The shear strain between [010] and [100] is sought at which the mean nearest-neighbour distance of Li2TaO2 (P-3m1) reaches 1.895 Å, within 0.001 Å. This is answered by calculations with PBEsol in VASP. The runs are limited to 0, +1.5, +3 and +4.5 %.

At 0 %, a first value of 1.905 Å is obtained.
Too high a value was returned by the first run. That run had been made at an extreme setting. For this reason the remaining candidates all lie on one side, and +1.5 % is taken next. The result is 1.901 Å.
The step went the right way. It fell short, so +3 % is taken next. It gives 1.898 Å.
A straight line through the last two runs reaches the target at about +4.5 %. The nearest available setting is +4.5 %. It gives 1.895 Å.
This is within the tolerance, and the search ends.